At which biaxial strain in the (010) plane does the volume per atom of LiC (Immm) come to 11.84 Å³, within 0.03 Å³? This was answered with PBEsol calculations in VASP 6.6.1. Runs were possible only at 0, +1, +2 and +3 %.

The search started at 0 %, which gave 11.39 Å³. The last value came out too low. As stretching a crystal usually gives it more volume, the appropriate side was clear, and +1 % produced 11.61 Å³. From a straight line through the last two points, the target lay at about +2.0 %. A run at the nearest available setting, +2 %, returned 11.82 Å³. This was close enough to 11.84 Å³ to end the search. In total it took three runs.